**Target maximum zone-centre phonon frequency without LO shift for HfTeS (single layer): search over the biaxial strain in its plane**

Sought is the biaxial strain in its plane at which HfTeS (single layer) has a maximum zone-centre phonon frequency without LO shift of 296.42 cm⁻¹ (within 0.60 cm⁻¹). Calculations with PET-MAD-S 1.6+D3(BJ) in UPET are used for this. Runs may be carried out at 0, +0.75, +1.5 and +2.25 %, and at no other settings.

The search is started at 0 %, where 304.63 cm⁻¹ results.

Too high a value was returned by the first run, made at an extreme setting. This left settings on a single side, of which +0.75 % was taken next. It gave 300.37 cm⁻¹.

The last two runs are joined by a straight line, which meets the target at about +1.45 %. The nearest setting, +1.5 %, gives 296.25 cm⁻¹.

The search ends at +1.5 %, where 296.25 cm⁻¹ is obtained, after three runs.